## Which of the crystals of space group P2/m that contain chlorine has the desired band gap?

The task is to find, among 10 crystals of space group P2/m that contain chlorine, one whose band gap equals 1.8 eV to within 0.1 eV. Candidates are calculated one after another with PBE+D3(BJ), using the unnamed plane-wave code. For each candidate, the volume per atom is already known from previous calculations:

| candidate | volume per atom (Å³) |
|---|---|
| AlCuCl4 | 20.8 |
| ScTaAs2Cl2 | 20.4 |
| ScTaP2Cl2 | 20.2 |
| GaCuCl4 | 21.2 |
| YCuCl4 | 24.0 |
| ScTaSb2Cl2 | 23.0 |
| CaMgCl4 | 24.9 |
| Sc2PBrCl2 | 27.3 |
| Lu2PBrCl2 | 30.2 |
| InCuCl4 | 23.0 |

The choice of candidates is guided by a trend seen in earlier results for crystals of space group P2/m that contain chlorine, in which a larger volume per atom is mostly accompanied by a larger band gap.

The first candidate is ScTaSb2Cl2, whose band gap comes out as 0.0 eV.

With the value below the target, Sc2PBrCl2 is chosen for its larger volume per atom of 27.3 Å³. Its result is 1.3 eV.

A linear estimate from the last two results gives a volume per atom of about 29.0 Å³. Lu2PBrCl2 is nearest among those left. Its volume per atom is 30.2 Å³, and it gives 1.8 eV.

This is the crystal the search was meant to find, and it took three runs to reach it.